Finding a crystal with a target elastic constant C33 among crystals that contain nitrogen

We search among 9 crystals that contain nitrogen for a crystal with an elastic constant C33 of 304.3 GPa, within 8.0 GPa. We calculate the elastic constant C33 for one candidate at a time with PET-OMAD-S in UPET 0.3.1. The table below gives the formation energy of every candidate from earlier calculations.

| candidate | formation energy (eV/atom) |
|---|---|
| GaInSbN (P3m1) | 0.103 |
| YScIn2N4 (P4/mmm) | -0.848 |
| ZnGeN2 (R3m) | -0.157 |
| YSc2InN4 (I4/mmm) | -1.394 |
| Al3AsPN (P3m1) | -0.495 |
| TiMoN2 (R-3m) | -1.132 |
| TiZnN2 (P3m1) | -0.958 |
| Mg4SiSn3N8 (R3m) | -0.479 |
| AlGa4P4N (R3m) | -0.392 |

The choice of candidates follows a trend seen in earlier results for crystals that contain nitrogen. In these, a higher formation energy usually comes with a lower elastic constant C33.

The search begins with GaInSbN, which yields 130.8 GPa. The value falls short of the target. We therefore choose YScIn2N4, whose formation energy is lower at -0.848 eV/atom, and obtain 297.5 GPa. With this result inside the tolerance, the search identifies this crystal and concludes after two runs.